A search was made for the thickness of a film with (11-20) faces that brought the electron affinity of ZnCdSeS (R3m) to 4.18 eV, within 0.03 eV, using calculations with PBEsol in the unnamed plane-wave code. Runs were possible only at the following settings: 4, 6, 8 and 10 Å.

The first run, at 6 Å, gave 4.00 eV.

This was lower than the target. A single result did not show in which direction to move, so the calculation was repeated at 4 Å, which gave 3.69 eV.

The change had been in the wrong direction, so a run at 8 Å, on the other side, followed and gave 4.13 eV.

Although the previous step moved towards the target, it fell short, and a run at 10 Å followed. The result was 4.20 eV.

This met the target of 4.18 eV within the tolerance, and no further runs were made.